## Search over biaxial strain in the (001) plane for a given volume per atom of TiTa2Nb2Ru5 (P4/mmm)

The question addressed here is which biaxial strain in the (001) plane gives TiTa2Nb2Ru5 (P4/mmm) a volume per atom of 15.31 Å³, to within 0.02 Å³. Runs are carried out with r2SCAN in VASP. The set of permitted settings is limited to -1.5, 0, +1.5 and +3 %, and any run must use one of these.

The first run, at +3 %, gives 15.79 Å³. It is known that stretching a crystal usually gives it more volume. With the present value too high, the search therefore moves to +1.5 %, which returns 15.76 Å³. Still short of the target, though heading the right way, so the next run goes on to 0 %. The result is 15.56 Å³. A straight line through the last two runs reaches the target at about -1.9 %. The nearest available setting is -1.5 %, which gives 15.32 Å³. This falls within tolerance, so the search is complete after four runs.

All runs discussed in this section are collected in the table below, in chronological order.

\begin{tabular}{lr}
\hline
strain (\%) & volume per atom (Å³) \\
\hline
3 & 15.79 \\
1.5 & 15.76 \\
0 & 15.56 \\
-1.5 & 15.32 \\
\hline
\end{tabular}